Which crystal has a shear modulus of 34.01 GPa, within 1.00 GPa? There are 16 crystals that contain magnesium to choose from. We calculate the shear modulus for one at a time, with PET-MAD-S 1.6 in UPET 0.3.1.

Each candidate's volume per atom is known from earlier calculations and is shown in the table.

| candidate | structure | volume per atom (Å³) |
|---|---|---|
| Mg5Cd5Se8S2 | Cm | 26.8 |
| Ba2MgWSe6 | Fm-3m | 26.5 |
| MgHg5Se3S3 | P3m1 | 27.3 |
| MgHgS2 | P4/mmm | 19.7 |
| MgZnPbS3 | P3m1 | 19.9 |
| MgZn2Cd3S6 | P3m1 | 22.9 |
| La2Mg3Cd5 | Amm2 | 25.3 |
| Mg3Se2S | P-3m1 | 19.6 |
| Li2MgGe2Sn | R3m | 21.1 |
| Mg5Te4S | R3m | 31.3 |
| Mg2Cu5 | I4/mmm | 13.5 |
| MgSnTeC | R3m | 24.7 |
| Mg5Te3Se2 | R-3m | 23.9 |
| MgTe | P6_422 | 30.2 |
| Mg2Cd2HgS5 | R3m | 24.5 |
| MgAl3B8 | Pmmm | 8.6 |

What do earlier results tell us? For crystals that contain magnesium, the shear modulus is mostly lower when the volume per atom is larger. We pick candidates with this in mind.

We start with MgZnPbS3. The result is 14.40 GPa.

Too low. We move to a smaller volume per atom and choose Mg2Cu5 (13.5 Å³). This gives 34.24 GPa.

This matches the target of 34.01 GPa, so this crystal is the answer.